Finding the share of Ge replaced by Sn that gives GeTe (R3m) a chosen density

Task: find the share of Ge replaced by Sn at which GeTe (R3m) has a density of 6.60 g/cm³, give or take 0.01 g/cm³. Each run uses PET-OMAD-S in UPET. Only a fixed set of settings is allowed: 0, 25, 50, 75 and 100 %.

Run one, at 75 %, returns 6.48 g/cm³. This falls short of the target. One result alone does not show the direction, so the next run is at 50 %. It returns 6.40 g/cm³. That took us further from the target. A run on the other side, at 100 %, gives 6.60 g/cm³. The result falls within the tolerance. No further runs are needed.